**Locating the biaxial strain in the (0001) plane at which HfTi2W3N6 (P3m1) attains a given mean nearest-neighbour distance**

To establish the biaxial strain in the (0001) plane that gives HfTi2W3N6 (P3m1) a mean nearest-neighbour distance of 2.1641 Å (tolerance 0.0020 Å), a series of r2SCAN calculations was performed with VASP. Runs are available at -2, -1, 0, +1 and +2 % and at no other settings.

At 0 %, the initial run gave a value of 2.1739 Å. The value obtained so far was too high. Since stretching a crystal usually moves its atoms apart, the next run used -1 %, which gave 2.1652 Å. With this value inside the tolerance, the search was concluded.